## Finding the biaxial strain in the (010) plane that gives In2SiGeO7 (Cm) a desired mean nearest-neighbour distance

We want to find the biaxial strain in the (010) plane at which In2SiGeO7 (Cm) has a mean nearest-neighbour distance of 1.7751 Å, to within 0.0006 Å, using SevenNet-l3i5 calculations in SevenNet. Calculations are available only at the following settings: -2, -1, 0, +1 and +2 %.

We begin at 0 % and obtain 1.7739 Å.

The value so far is too low. Since stretching a crystal usually moves its atoms apart, the next setting to try is +1 %, which gives 1.7767 Å.

The search ends without a match. The target of 1.7751 Å lies between the results for 0 % and +1 %, two neighbouring settings, yet neither is close enough. Of the two, 0 % comes nearest, with 1.7739 Å. Interpolating linearly between them places the target at roughly +0.4 %.